### Finding the biaxial strain in the (001) plane that gives Sc2Se3 (Pnma) a target density

At which biaxial strain in the (001) plane does the density of Sc2Se3 (Pnma) come to 4.950 g/cm³, within 0.010 g/cm³? To answer this, r2SCAN calculations are run in the unnamed plane-wave code at several settings. Calculations are possible at 0, +1.5, +3 and +4.5 %. Settings in between these values are not covered.

The first run, at +4.5 %, gives 4.875 g/cm³. So far the value is too low. It is known that stretching a crystal usually lowers its density, and this points to +1.5 % as the next setting. The run there returns 5.029 g/cm³.

The last two results define a straight line that reaches the target at about +3.0 %. Since the closest setting available is +3 %, the next run uses it and gives 4.950 g/cm³. The search is complete after three runs, because this value is within the tolerance.